Which of 10 crystals of four elements has a formation energy of −3.161 eV/atom, within 0.100 eV/atom? To answer this, the formation energy is computed with PBE, using GPAW, for one candidate at a time.

From earlier calculations, the mean nearest-neighbour distance is known for every candidate. The values are shown below.

| candidate | structure | mean nearest-neighbour distance (Å) |
|---|---|---|
| Li2Cd4AuPt | R3m | 2.78 |
| Zr2HfGeO8 | P-4m2 | 2.02 |
| LaScTa2O8 | I-4 | 1.97 |
| MgSnTeSe | P4/mmm | 2.99 |
| ScAlInN3 | Cm | 1.99 |
| Al2InBSb4 | P3m1 | 2.57 |
| Hf6AlBSb | P-6 | 2.73 |
| CoPtSiGe | Pmc2_1 | 2.33 |
| Mg3Zn3Cd2O8 | P3m1 | 2.01 |
| RbAgIBr | R3m | 3.14 |

Earlier results for crystals of four elements indicate that the mean nearest-neighbour distance and the formation energy mostly rise together. Candidates with a larger mean nearest-neighbour distance are therefore expected to have a higher formation energy. The calculation for Li2Cd4AuPt, the first candidate, gives −0.317 eV/atom. This is too high, so the next candidate should have a smaller mean nearest-neighbour distance: LaScTa2O8, with 1.97 Å. It gives −3.097 eV/atom. That result is within the tolerance, so this is the crystal that was sought.